The question is at which pressure the lattice parameter a of MnGaCo2 (Heusler) comes to 5.5979 Å to within 0.0050 Å. It is answered by calculations with PBEsol in VASP 6.6.1. The available settings are limited to 0, 4, 8 and 12 GPa, and each run uses one of these.

Run 1, at 0 GPa, gives 5.6329 Å.

The current result is too high. It is known that pressure usually shortens the lattice parameters, so the search moves to 4 GPa, where the value is 5.6000 Å. With this result inside the tolerance, the search is concluded.